### Finding the pressure that gives Ta2SiGe (Pmmm) a target mean nearest-neighbour distance

Problem: find the pressure for which the mean nearest-neighbour distance of Ta2SiGe (Pmmm) is 2.6273 Å, within 0.0009 Å. Method: calculations with MACE-MPA-0, carried out in MACE. Keep in mind that the crystal can be computed at 0, 1.5, 3 and 6 GPa only.

Starting at 0 GPa, we obtain 2.6324 Å. The value so far is too high. Since pressure usually brings the atoms closer together, the next setting to try is 3 GPa, which gives 2.6227 Å. A linear estimate based on the last two runs gives about 1.6 GPa. Running at the nearest setting, 1.5 GPa, yields 2.6275 Å. That result is close enough to 2.6273 Å, and the search stops after three runs.